## The share of Li replaced by Mg required for a target shear modulus in Li (bcc)

We sought the share of Li replaced by Mg at which the shear modulus of Li (bcc) reaches 4.69 GPa within 0.70 GPa, using PBEsol calculations in GPAW 26.7.0. Calculations are available only at the following settings: 0, 25, 50 and 75 %.

At 25 %, the calculation gives 6.75 GPa.

The result is too high. Because one run does not reveal the trend, a further calculation at 50 % was carried out, giving 17.32 GPa.

The previous change moved the value away from the target. A run on the opposite side, at 0 %, yields 4.29 GPa.

The tolerance is thus satisfied, and the search terminates after three runs.